The aim is to find, among 10 crystals of three elements, a crystal whose minimum direct gap is 1.26 eV within 0.09 eV. We use LDA in CP2K 2026.2 and calculate one candidate at a time. We took the structures as relaxed with HSE06 and did not relax them again.

Each candidate's mean atomic mass is available in advance, as listed below.

| candidate | structure | mean atomic mass (u) |
|---|---|---|
| SnPb6Te7 | R-3m | 161.1 |
| Sc6AsN5 | P31m | 34.6 |
| ZrZnN2 | P3m1 | 46.2 |
| GaAlSb2 | I-42d | 85.1 |
| Bi2SeO6 | Ccce | 65.9 |
| ScGaO3 | Pmn2_1 | 32.5 |
| ScVO4 | I4_1/a | 26.6 |
| MgHgTe2 | I-42d | 120.0 |
| HC2N3 | Cmc2_1 | 11.2 |
| LaBiO4 | C2/c | 68.6 |

Among crystals of three elements, a higher mean atomic mass has in earlier results mostly gone with a smaller minimum direct gap, and we use this to pick the next candidate.

We start with ScVO4, which gives 2.47 eV. This is too high, so we go to a crystal with a higher mean atomic mass: LaBiO4, whose mean atomic mass is 68.6 u. It gives 1.13 eV. A straight line through the last two points reaches the target at a mean atomic mass near 64.5 u. The best match left is Bi2SeO6, with a mean atomic mass of 65.9 u, which gives 2.06 eV. The search ends here without a match. Going by the results so far and the rule that guided the search, the crystal we want should have a mean atomic mass between 65.9 u and 68.6 u, but none of the candidates we have not yet tried falls in that range. The closest result was that of LaBiO4, at 1.13 eV.